## Finding the share of Co replaced by Mn that gives Co2NiPt (Cmmm) a chosen volume per atom

We want the share of Co replaced by Mn that brings the volume per atom of Co2NiPt (Cmmm) to 11.77 Å³, to within 0.08 Å³. Calculations with PBEsol in VASP are used to find it. The available settings are 0, 25, 50, 75 and 100 %. Calculations at any other setting cannot be requested.

Our first setting is 100 %. The result is 13.29 Å³.

With the first result too high and the first setting already at the edge of the range, there is only one direction left to search. Running 50 % next gives 12.02 Å³.

Still short of the target after a step in the right direction, we go on to 0 %. The result is 11.77 Å³.

That is close enough to 11.77 Å³ to fall within the tolerance, and the search stops after three runs.